We have 15 crystals that contain silver and want the one whose longitudinal speed of sound is 4.79 km/s, give or take 0.10 km/s. Each candidate is calculated separately with SevenNet-l3i5+D3(BJ) in SevenNet.

From earlier calculations we already know the volume per atom of each candidate:

| candidate | volume per atom (Å³) |
|---|---|
| Zn2AlAgS4 (I-42m) | 20.2 |
| Na3Ag2Cl5 (C2/m) | 21.5 |
| K2AgAuO4 (P-1) | 15.6 |
| Ag2C2SN2O (Pm) | 16.9 |
| InCdAgSe3 (Cc) | 28.1 |
| AgGaS2 (I-42d) | 21.3 |
| AlAgS2 (I-42d) | 20.9 |
| InCdAgSe3 (Cm) | 28.1 |
| CdAg2GeSe4 (I-42m) | 26.2 |
| Zn2AlAgO4 (I-42m) | 12.4 |
| LaAgTeO (P3m1) | 25.4 |
| Cr2CuAgO4 (C2/m) | 11.7 |
| Zn2AlAgS2O2 (Fmm2) | 15.9 |
| AlGaAg2S4 (I-4) | 21.1 |
| AgInTe2 (I-42d) | 33.4 |

Among crystals that contain silver, a larger volume per atom has mostly gone together with a lower longitudinal speed of sound in earlier results, and we can use that to pick candidates. The first candidate is AgInTe2, and its longitudinal speed of sound comes out at 2.95 km/s. That is too low, so the next candidate should have a smaller volume per atom: AlGaAg2S4, with 21.1 Å³. It gives 4.53 km/s. The linear estimate through the last two runs is a volume per atom near 19.1 Å³. The best match left is Zn2AlAgS4, with 20.2 Å³, giving 5.13 km/s. That is too high, so the next candidate should have a larger volume per atom: AlAgS2, with 20.9 Å³. It gives 4.78 km/s. So this crystal is the one, found after four runs.